This entry documents a search for the strain along [0001] under uniaxial stress at which Mg4ZnO5 (R-3m) attains a band gap of 3.395 eV (tolerance 0.007 eV), using PBEsol in VASP 6.6.1. The search is restricted to the computed settings, namely -1.5, -1, -0.5 and 0 %.

At 0 %, the initial calculation yields 3.372 eV. A value that is too low at the outermost setting leaves only one direction open. This was the outcome of the first run, and the search continued with −0.5 %, which gave 3.408 eV. No setting meets the tolerance. The target of 3.395 eV lies between the results for the neighbouring settings −0.5 % and 0 %, but neither is close enough. The closer of the two is −0.5 %, with 3.408 eV. A straight line between the two results reaches the target at about −0.32 %.